Here the task is to find, among 10 crystals of space group Cc, a crystal with a formation energy of -0.3237 eV/atom, within 0.0500 eV/atom. The formation energy is calculated in MACE 0.3.16 with MACE-MPA-0, candidate by candidate. The table below lists the volume per atom of each candidate, taken from calculations made earlier.

\begin{tabular}{lr}
\hline
candidate & volume per atom (Å³) \\
\hline
Zn4SiS6 & 20.369 \\
MgZn2O3 & 12.315 \\
ZrSiN2O & 15.626 \\
AlGaInAs3 & 25.441 \\
HfSiN2O & 15.210 \\
Zn4GeS6 & 20.965 \\
TiSiN2O & 14.372 \\
Nb2AsP & 16.454 \\
Li2HgSiTeSe3 & 26.802 \\
SiSnN2O & 15.387 \\
\hline
\end{tabular}

The choice of candidates rests on earlier results for crystals of space group Cc: in these, a larger volume per atom usually comes with a higher formation energy.

The calculation for the first candidate, Zn4GeS6, yields -0.5953 eV/atom. This is too low, so a crystal with a larger volume per atom comes next: AlGaInAs3, with a volume per atom of 25.441 Å³. It gives -0.3470 eV/atom. This crystal meets the target, and the search ends after two runs.